At what pressure is the volume per atom of NbWCN (P3m1) 10.61 Å³, to within 0.02 Å³? We find out with SevenNet-0 calculations in SevenNet 0.13.0. Runs are possible only at 0, 3, 6, 9 and 12 GPa.

At 0 GPa, the first result is 11.06 Å³. The value so far is too high. Since pressure lowers the volume per atom, the next run uses 6 GPa. It gives 10.83 Å³.

A straight line through the last two results puts the target at roughly 11.7 GPa. At 12 GPa, the nearest setting available, the value is 10.62 Å³. The result is close enough to the target of 10.61 Å³. The search stops here.

Here are the runs, listed in the order in which they were carried out.

```
pressure (GPa)  volume per atom (Å³)
0                              11.06
6                              10.83
12                             10.62
```